## Band gap among crystals that contain selenium

The task is to find, among 16 crystals that contain selenium, one with a band gap of 1.03 eV, within 0.07 eV. Candidates are calculated one by one with PBE in VASP 6.6.1.

The table lists the formation energy of each candidate from earlier calculations.

| candidate | structure | formation energy (eV/atom) |
|---|---|---|
| InCuSeS | P3m1 | −0.39 |
| ZnCd2TeSeS | Pmm2 | −0.56 |
| Li4PbSe2I2 | P4/mmm | −1.03 |
| TaNb3Ge2Se2 | C2 | −0.46 |
| CuPbSe2 | P4/mmm | −0.09 |
| Mg2Zn2TeSeS2 | Pm | −0.92 |
| Sn2SeS | P4/mmm | −0.42 |
| GaTlTeSe | C2 | −0.27 |
| Mg8Te3SeS4 | P3m1 | −1.15 |
| Pb2SeS | P2_1/m | −0.55 |
| CdHg3Te3Se | Cm | −0.24 |
| CaNi2Se4 | spinel | −0.48 |
| Ba4TeSe3 | Pm-3m | −1.99 |
| In2Ag2SeS3 | C2 | −0.43 |
| Zn2Cd3HgSe6 | P3m1 | −0.55 |
| SrCu2PbSe4 | Ama2 | −0.64 |

Among crystals that contain selenium, those with a higher formation energy mostly have a smaller band gap. We use this trend to choose the next candidate. For the first candidate, CuPbSe2, the band gap is 0.00 eV. The result is below the target, so we pick a crystal with a lower formation energy. This is Mg2Zn2TeSeS2, with −0.92 eV/atom. It yields 1.04 eV. That is within the tolerance. The answer is Mg2Zn2TeSeS2, with 1.04 eV.